### Screening crystals of space group P-6m2 for a target mean nearest-neighbour distance

Here the question is which crystal among 10 crystals of space group P-6m2 reaches a mean nearest-neighbour distance of 2.45 Å, within 0.02 Å. We calculate the mean nearest-neighbour distance candidate by candidate with PBEsol+D3(BJ)-ATM in the unnamed plane-wave code.

We can use the mean atomic mass, which is already known for all candidates, and which the table below lists.

```
candidate  mean atomic mass (u)
ReMo3S8                      61
GeSiC2                       31
GaInTe2                     110
GaInSe2                      86
ReMoS4                       68
GaInS2                       62
TaMo3S8                      60
WMoSe2S2                     84
AlGaIn2O6                    42
TiReS4                       60
```

Since earlier results for crystals of space group P-6m2 show that those with a higher mean atomic mass mostly have a larger mean nearest-neighbour distance, we let the mean atomic mass guide our choice. Our first choice is ReMo3S8. Its mean nearest-neighbour distance is 2.38 Å. The result lies below the target. Following the rule of thumb, we pick a crystal whose mean atomic mass is higher, namely ReMoS4 (68 u), and obtain 2.38 Å. Too low. A crystal with a higher mean atomic mass should bring us closer, so we try WMoSe2S2 with 84 u, which gives 2.45 Å. With this result the search is over, because this crystal is the one being sought.